We have 13 crystals that contain magnesium. We want one with an effective hole mass of 0.54 mₑ, give or take 0.07 mₑ. Each candidate is calculated separately with LDA in GPAW. For each candidate, the minimum direct gap has been calculated before. These values are collected below.

| candidate | structure | minimum direct gap (eV) |
|---|---|---|
| MgGeO3 | R-3 | 4.311 |
| MgZn2Se3 | I-4m2 | 1.613 |
| Mg4ZnCdO6 | P-3m1 | 2.407 |
| MgZnCdTe3 | P3m1 | 0.982 |
| MgZnGe2O6 | R3 | 3.295 |
| MgS | wurtzite | 3.357 |
| MgZn2S3 | Imm2 | 2.472 |
| CsNaMgSe2 | P-4m2 | 1.610 |
| Na2MgZnAs2 | P-4m2 | 0.564 |
| MgGeS3 | R-3 | 0.961 |
| Mg3Te2Se | P3m1 | 1.822 |
| Mg4CdO5 | Immm | 2.990 |
| Mg2PtO4 | Imma | 1.123 |

We can use earlier results for crystals that contain magnesium. In these, a larger minimum direct gap usually comes with a larger effective hole mass. So the minimum direct gap helps us choose.

The first candidate is MgGeO3. Its effective hole mass comes out as 1.99 mₑ. This result is too high. So we pick a crystal with a smaller minimum direct gap. We choose Mg3Te2Se, whose minimum direct gap is 1.822 eV. It gives 0.43 mₑ. This falls short of the target. Next we look for a larger minimum direct gap. We take Mg4ZnCdO6, whose minimum direct gap is 2.407 eV. It yields 1.26 mₑ. After three runs, the search has not found the crystal it was looking for. The search rule and the results so far both point to a minimum direct gap between 1.822 eV and 2.407 eV. We checked the remaining candidates against this range. None of them falls inside it. For comparison, the closest result was 0.43 mₑ, for Mg3Te2Se.